**The mean nearest-neighbour distance of crystals of three elements: selecting a candidate with a desired value**

The aim here is to identify, among 10 crystals of three elements, a crystal whose mean nearest-neighbour distance equals 2.734 Å within 0.009 Å. Candidates are calculated one after another with PBEsol in GPAW.

The table below gives the mean atomic mass of every candidate, which is known in advance.

```
candidate,structure,mean atomic mass (u)
Ba2SiGe,Amm2,93.84
In3AsP2,Cm,80.22
Ga5GeSn2,P3m1,82.33
KNbSe3,cubic perovskite,73.78
BaTiS3,cubic perovskite,56.28
TiNbRu2,P4/mmm,85.73
Li3ICl2,I4/mmm,36.44
SiGeO4,Immm,27.45
Mn2ZnPd,P4/mmm,70.42
TaWMo,I4mm,153.58
```

Earlier results for crystals of three elements show that those with a higher mean atomic mass mostly have a larger mean nearest-neighbour distance, and this guides the choice of candidates.

The search begins with BaTiS3, whose mean nearest-neighbour distance is calculated to be 2.580 Å. The result lies below the target. A candidate with a higher mean atomic mass is therefore selected, namely KNbSe3, at 73.78 u, and its calculation yields 2.735 Å. This crystal thus satisfies the criterion, and the search ends here.